## A search among crystals of space group P4/nmm for a wanted value of density

The question is which of 9 crystals of space group P4/nmm has a density of 6.627 g/cm³, within 0.100 g/cm³. The density was calculated for one candidate at a time, with PBE+D3(BJ) in VASP. The mean atomic mass of each candidate is already known and is listed below.

\begin{tabular}{lr}
\hline
candidate & mean atomic mass (u) \\
\hline
SnO & 67 \\
ZrSiS & 50 \\
CaHBr & 40 \\
ZrSiTe & 82 \\
PbS & 120 \\
LaRuAsO & 83 \\
LaAgSb2 & 123 \\
BiClO & 87 \\
PbO & 112 \\
\hline
\end{tabular}

For crystals of space group P4/nmm, previous results indicate that the mean atomic mass and the density tend to rise together: where the mean atomic mass is higher, the density is mostly higher as well. This informs the order of candidates.

For the first candidate, ZrSiS, the density comes out as 5.063 g/cm³. Since the result is below the target, I chose a crystal with a higher mean atomic mass, namely ZrSiTe (82 u), which gave 6.590 g/cm³. That matches the target of 6.627 g/cm³, so this crystal is the one looked for.